The question here is which biaxial strain in the (0001) plane brings the phonon-limited hole mobility at 300 K normal to the strained plane of GaAlN2 (P3m1) to 168.46 cm²/(V s) within 7.00 cm²/(V s). It is answered with PBEsol calculations in Quantum ESPRESSO. Mobilities combine HSE06 bands (VASP) with GGA electron–phonon couplings (Quantum ESPRESSO). The choice is limited to -2.4, -1.2, 0, +1.2 and +2.4 %, because runs were possible only at these settings.

Starting at -1.2 % gives a value of 19.87 cm²/(V s). Too low so far, and with only one run the direction is not known. A second run at +1.2 % gives 56.60 cm²/(V s). The last step went the right way but not far enough, so the next run is at +2.4 %, further on. It gives 166.30 cm²/(V s). This is within the tolerance, so the search ended after three runs.